### Share of P replaced by Sb needed for the target density of BP (zinc blende)

At which share of P replaced by Sb does the density of BP (zinc blende) come to 6.02 g/cm³, within 0.10 g/cm³? We answer this with PBE+D3(BJ) calculations in GPAW. At present, runs can be done only at 0, 25, 50, 75 and 100 %.

We start at 100 % and obtain 6.23 g/cm³.

Since the first run, at an extreme setting, came out too high, settings on only one side are left. Next: 50 %, giving 5.05 g/cm³.

The results at 50 % and 100 % bracket the target. A run at 75 %, between the two, gives 5.73 g/cm³.

The target of 6.02 g/cm³ lies between the results for 75 % and 100 %, which are neighbouring settings, but neither result is within tolerance. The closest is 100 %, with 6.23 g/cm³. A straight line between the two results reaches the target at about 89 %.